We want the strain along [001] under uniaxial stress at which SnO2 (I4_1/amd) has a volume per atom of 14.27 Å³, to within 0.01 Å³. The runs use PET-OMat-S in UPET. The available settings are 0, +1, +2 and +3 %. There are no runs at any other setting.

At 0 %, the result is 14.20 Å³. The value so far is too low. Since stretching a crystal usually gives it more volume, the next setting to try is +2 %, on the side that this points to. It gives 14.30 Å³. A linear estimate from the last two runs gives about +1.4 %. The closest available setting is +1 %, and it gives 14.25 Å³. Between +1 % and +2 % there is no further setting, and the target of 14.27 Å³ lies between their results. Neither is close enough. The nearest is +1 % with 14.25 Å³, and a straight line through the two results crosses 14.27 Å³ at about +1.4 %.